Calculations with LDA in GPAW were performed for one candidate at a time, to identify which of 10 sheets that contain sulfur has an electron affinity of 5.364 eV within 0.060 eV. Structural relaxation was carried out beforehand with r2SCAN+D3(BJ).

The table below lists the band gap of each candidate as known from earlier calculations.

```
candidate          form  band gap (eV)
Hf3SeS5        2 layers            0.9
HfSn2Se5S      2 layers            0.3
ZrHfS4     single layer            1.0
ZnPS3          2 layers            2.0
Bi2S2O         2 layers            0.6
Hf2TiS6        2 layers            0.5
HfS2       single layer            1.2
Zr2Se3S        2 layers            0.3
ZrHfSe2S2      2 layers            0.5
BiSbS2I2       2 layers            1.5
```

Among sheets that contain sulfur, a larger band gap has mostly gone with a smaller electron affinity in earlier results, and the selection was made accordingly.

The first candidate is Zr2Se3S, with an electron affinity of 5.552 eV. Too high. Moving to a larger band gap, the next candidate is Hf2TiS6 (0.5 eV), which yields 5.847 eV. Against the rule of thumb, Hf2TiS6 lies further from the target. Other factors than the band gap evidently matter. The search continues. To lower the result, a candidate with a larger band gap was selected: Hf3SeS5, with 0.9 eV. It gives 5.482 eV. The linear estimate from the last two results is a band gap of about 1.0 eV. The closest remaining candidate is ZrHfS4, with 1.0 eV, and it yields 5.555 eV. ZrHfS4 moved the result away from the target. The band gap thus does not fully govern the outcome, and the search was continued. Since the value exceeds the target, HfS2 was taken next because of its larger band gap of 1.2 eV. The result is 5.382 eV. The result matches the target of 5.364 eV within the tolerance, so this is the crystal sought.